The target is a mean nearest-neighbour distance of 2.658 Å for LaGa2Rh3 (P6/mmm), with a tolerance of 0.001 Å. The setting varied is the biaxial strain in the (0001) plane. Each run uses MACE-MPA-0 in MACE 0.3.16. Calculations are available only at -2, -1, 0, +1 and +2 %.

The starting point is -1 %. There the value is 2.651 Å.
A result that is too low calls for a change of setting. The change is chosen because stretching a crystal usually moves its atoms apart. +1 % is taken next. It yields 2.658 Å.
The tolerance is met. The search took two runs in total.